Finding the biaxial strain in the (001) plane at which LaCuSeO (P4/nmm) has the desired maximum zone-centre phonon frequency without LO shift

The task is to find the biaxial strain in the (001) plane that gives LaCuSeO (P4/nmm) a maximum zone-centre phonon frequency without LO shift of 471.4 cm⁻¹ within 1.0 cm⁻¹. Each run is a PBEsol calculation in Quantum ESPRESSO. Runs are restricted to the following settings: -2.4, -1.6, -0.8 and 0 %.

A first calculation at 0 % returns 442.0 cm⁻¹. The first result, taken at the outermost setting, was under the target. The search can only move one way from there, so −0.8 % followed, giving 451.9 cm⁻¹. A straight line through the last two runs reaches the target at about −2.38 %. The nearest available setting is −2.4 %, which gives 471.5 cm⁻¹. That result is within the tolerance of the target, which ends the search.